The question is which of 12 crystals of space group P-6m2 reaches an elastic constant C33 of 117.73 GPa to within 2.00 GPa. Candidates are calculated one after another with PET-OMat-S+D3(BJ) in UPET. Values of formation energy from earlier calculations are given for all candidates in the table below.

| candidate | formation energy (eV/atom) |
|---|---|
| La2Se2S | -1.8082 |
| GaTlSeS | -0.3529 |
| MoTeSe | -0.4589 |
| WMoTe2Se2 | -0.3577 |
| AlInTe2 | -0.2737 |
| GaTlTeSe | -0.2372 |
| WMoTe4 | -0.1811 |
| InTe | -0.2864 |
| GaTlS2 | -0.4139 |
| Ba3Se2S | -2.0686 |
| B2PN | 0.1489 |
| Sr3Se2S | -2.1168 |

Within crystals of space group P-6m2, the formation energy and the elastic constant C33 have so far tended to move in opposite directions, those with a higher formation energy mostly having a lower elastic constant C33. This informs the selection.

The first candidate is WMoTe4, and its elastic constant C33 comes out at 69.66 GPa.

Below target. Next: La2Se2S, lower formation energy (-1.8082 eV/atom). Result: 118.93 GPa.

The result matches the target of 117.73 GPa, so this crystal is the one looked for, found after two runs.